Data on Ga2PN (R3m): lattice parameter a versus pressure

The search described below seeks the pressure at which Ga2PN (R3m) has a lattice parameter a of 3.40 Å, within 0.01 Å, with every run done with PET-MAD-S 1.6 in UPET 0.3.1. Runs are available at 0, 3, 6, 9 and 12 GPa and at no other settings, which means the setting in question can only be one of these.

At 9 GPa, the first value obtained is 3.43 Å. It is known that pressure usually shortens the lattice parameters. With the current value too high, this pointed the search toward 12 GPa, and the run there gave 3.40 Å. The result is within the tolerance of the target, which concludes the search.